## The density of crystals that contain nitrogen: picking a crystal that meets a target

We are looking for a density of 6.90 g/cm³, within 0.20 g/cm³, among 13 crystals that contain nitrogen. The density is calculated for one crystal at a time, with r2SCAN in VASP 6.6.1.

To guide the choice, we use the mean atomic mass, which is known for all candidates:

```
candidate  structure  mean atomic mass (u)
VMoN2           P3m1                 43.73
BaNa2BrN      P4/mmm                 55.44
MgHf2IN3      P4/mmm                 78.60
SrMg2N2        P-3m1                 32.85
AlGaBiN         Pmm2                 79.92
HfNb2N3        P-3m1                 67.72
YScAl2N4        C2/m                 30.48
Si2PbN4       P2_1/m                 45.63
Ga2PN            R3m                 46.11
TiTaN2          P3m1                 64.21
AlIn5N6        P-4m2                 57.09
ScGa2N3         Immm                 37.74
SrSe2C2N2       C2/c                 42.51
```

Among crystals that contain nitrogen, a higher mean atomic mass has mostly gone with a higher density in earlier results, which tells us where to look.

As a first try we take SrMg2N2. The calculated density is 3.81 g/cm³.

This is too low, so a crystal with a higher mean atomic mass is chosen next: BaNa2BrN, with a mean atomic mass of 55.44 u. It gives 3.61 g/cm³.

The result for BaNa2BrN moved away from the target, against the rule of thumb. So the mean atomic mass is not all that counts here. Since the result is too low, AlGaBiN comes next. Its mean atomic mass of 79.92 u is higher. The calculation gives 6.81 g/cm³.

This crystal fits the target, and the search is done.